The goal is the share of Mg replaced by Zn that brings the band gap of MgO (rock salt) to 1.32 eV, within 0.09 eV. We calculate with WC in SIESTA. A run is possible at 0, 25, 50, 75 and 100 %, and at no setting in between or beyond.

Starting at 100 %, the calculation gives 1.04 eV. A value that is too low at the outermost setting leaves only one direction open. The search therefore tries 75 % next and obtains 1.26 eV. This value falls within the tolerance of the target, so the search ends here after two runs.